A value of the thickness of a film with (11-20) faces is looked for at which the electron affinity of HgZnTe2 (R3m) lies within 0.030 eV of 3.630 eV. The calculations are done in Quantum ESPRESSO with PBE. Calculations can be run only at the following settings: 4.5, 6.8, 9.1 and 11.3 Å.

First, the calculation is run at 9.1 Å, giving 4.114 eV. The result is too high, but with only one run it is not known which way the setting should be changed. A second run is therefore made at 4.5 Å, and 3.649 eV is obtained. The result is close enough to the target, 3.630 eV, and no further runs are needed. In total, two runs were made.